The question is this. At what biaxial strain in the (0001) plane does the volume per atom of Al2Cu (P-3m1) reach 14.48 Å³, within 0.04 Å³? We answer it with r2SCAN calculations in VASP. The available settings are -2, -1, 0, +1 and +2 %. No others can be run.

Run one, at −2 %, returns 13.83 Å³. So far the value is too low. Since stretching a crystal usually gives it more volume, the search moves to 0 %. The result is 14.26 Å³. Fit a straight line to the last two points. It meets the target at about +1.0 %. So the next run is at +1 %, the nearest setting, and gives 14.47 Å³. At +1 % the result, 14.47 Å³, is on target. We stop here, after three runs.